Which of 8 crystals with the wurtzite structure has a band gap of 2.526 eV, give or take 0.070 eV? To answer this, we calculate the band gap of one candidate after another, using G0W0@r2SCAN in VASP 6.6.1. The structures entering these calculations come from an earlier relaxation with r2SCAN.

The mean atomic mass of every candidate is known in advance and is given in the following table.

| candidate | mean atomic mass (u) |
|---|---|
| BP | 20.9 |
| SiC | 20.0 |
| CdTe | 120.0 |
| ZnSe | 72.2 |
| GeC | 42.3 |
| AlAs | 51.0 |
| CdSe | 95.7 |
| ZnTe | 96.5 |

Among crystals with the wurtzite structure, earlier results show that the band gap is mostly smaller when the mean atomic mass is higher, which gives us a sensible order in which to test the candidates. The first candidate is GeC, and the calculation gives 3.320 eV. The result lies above the target. Following the rule of thumb, we pick a crystal whose mean atomic mass is higher, namely ZnTe (96.5 u), and obtain 2.507 eV. This crystal is therefore the one we were looking for, and the search ends here.